# Control of the net spin moment per atom of BaCo2As2 (I4/mmm) by biaxial strain in the (001) plane

The question was at which biaxial strain in the (001) plane the net spin moment per atom of BaCo2As2 (I4/mmm) comes to 0.23 μB, within 0.01 μB. We answered it with PBEsol calculations in the unnamed plane-wave code. Runs can be performed at 0, +1.5, +3 and +4.5 %, and at no other setting.

A first calculation at 0 % yielded 0.02 μB. The search began at an extreme setting. That run gave a value below the target. All remaining candidates therefore lie on one side. The next run, at +1.5 %, gives 0.13 μB.

A linear estimate from the last two runs places the target near +2.9 %. We used the nearest available setting, +3 %, and obtained 0.18 μB. A straight line through the last two runs reaches the target at about +4.5 %. The nearest available setting is +4.5 %, which gave 0.22 μB. This meets the tolerance. In total, the search required four runs.

The table that follows reports each run in the order of calculation.

```
strain (%)	net moment per atom (μB)
0	0.02
1.5	0.13
3	0.18
4.5	0.22
```